At what biaxial strain in the (0001) plane does the maximum zone-centre phonon frequency without LO shift of TiO2 (P3_221) come to 965.25 cm⁻¹, to within 1.00 cm⁻¹? I looked for it with PBEsol, run in Quantum ESPRESSO. The runs are limited to -0.8, 0, +0.8 and +1.6 %.

At -0.8 %, the first result is 978.68 cm⁻¹. My first run sat at the very end of the available settings. Its value came out too high. So the search can only move in one direction. I ran 0 % next. The result is 973.72 cm⁻¹. A linear estimate through the last two runs points to about +1.37 %. +1.6 % is the nearest setting available, and it gives 963.07 cm⁻¹. The target is bracketed by 0 % and +1.6 %. A run at +0.8 %, between the two, gives 968.51 cm⁻¹. I ran out of settings to try. The target of 965.25 cm⁻¹ is bracketed by +0.8 % and +1.6 %, which sit next to each other. Neither result is close enough. The best available is +1.6 %, at 963.07 cm⁻¹. Drawing a straight line between the two results, the target would fall at about +1.28 %.